Which of the crystals of space group P-4m2 has the wanted density

Among 11 crystals of space group P-4m2, find one with a density of 4.8 g/cm³ to within 0.1 g/cm³. Each candidate needs its own PBE calculation in the unnamed plane-wave code.

The known values of mean atomic mass for the candidates are as follows.

```
candidate     mean atomic mass (u)
Ba3Ca3GaBiO2                 84.29
Al2AsP                       39.96
ZrTiSe4                      75.83
Ti3C2F                       31.10
Ga2PN                        46.11
La2InNiSb4                  117.30
In2SbP                       95.59
K2Cd2I3Cl3                   79.01
Zr3HfSe8                     90.33
Li2VCoP2                     30.95
Zn2PbP2                      79.98
```

Among crystals of space group P-4m2, a higher mean atomic mass mostly goes with a higher density. We use this to choose the next candidate.

La2InNiSb4 comes first. Its density is 7.4 g/cm³. This is above the target. Next comes ZrTiSe4, whose mean atomic mass is lower: 75.83 u. It gives 5.5 g/cm³. A lower mean atomic mass should bring the value down. So we try Ga2PN, at 46.11 u. The result is 4.8 g/cm³. So this crystal is the one sought. We stop here.